TiRu3O8 (Immm): solving for the share of Ru replaced by Ge that yields a given formation energy

The question here is at which share of Ru replaced by Ge the formation energy of TiRu3O8 (Immm) reaches -1.85 eV/atom, within 0.03 eV/atom. We answer it with PBE calculations in Quantum ESPRESSO 7.5. You can choose from 0, 33.3, 66.7 and 100 %. Other settings cannot be run.

Running at 100 % first, we obtain -1.93 eV/atom. With the first run at the end of the range already too low, every remaining candidate lies on one side. The workflow picks 33.3 % and obtains -1.57 eV/atom. With the target bracketed by 33.3 % and 100 %, we pick 66.7 % from the range between them and obtain -1.76 eV/atom. The closest result is -1.93 eV/atom, from 100 %, but it is still outside the tolerance. The target -1.85 eV/atom lies between the results for the neighbouring settings 66.7 % and 100 %, and a linear estimate places it at about 84 %.